**Screening crystals that contain phosphorus for a target estimated Vickers hardness**

Which of 14 crystals that contain phosphorus has an estimated Vickers hardness of 7.1 GPa, within 0.2 GPa? The candidates were calculated one at a time with PET-MAD-S 1.6 in UPET 0.3.1 to answer this.

Known from earlier work, the bulk modulus of each candidate appears in the table below.

\begin{tabular}{lr}
\hline
candidate & bulk modulus (GPa) \\
\hline
GaP (R-3m) & 77.4 \\
Al5Sb2P3 (Cm) & 65.8 \\
Al2In8Sb3AsP6 (Pm) & 57.9 \\
Al3AsPN (Imm2) & 101.2 \\
In4SbP3 (P-43m) & 58.5 \\
AlInP2 (P-4m2) & 71.8 \\
AlGa2As2P (P1) & 70.0 \\
Al3Ga5P4N4 (P1) & 120.1 \\
AlGa3SbP3 (Amm2) & 68.6 \\
Al2AsP (C2) & 72.8 \\
Al7AsP6 (Cm) & 78.0 \\
Al5InP6 (Pmm2) & 76.9 \\
In3SbAsP (Cm) & 53.7 \\
AlGa3Sb3P (Pmm2) & 55.9 \\
\hline
\end{tabular}

Since earlier results for crystals that contain phosphorus mostly pair a higher bulk modulus with a higher estimated Vickers hardness, candidates were chosen with this in mind.

For Al3AsPN, the first candidate, the calculated estimated Vickers hardness is 9.1 GPa.

The value is too high, which points to a crystal with a lower bulk modulus, and Al7AsP6, whose bulk modulus is 78.0 GPa, yields 7.0 GPa.

Al7AsP6 meets the target with 7.0 GPa, close to 7.1 GPa, after two runs in all.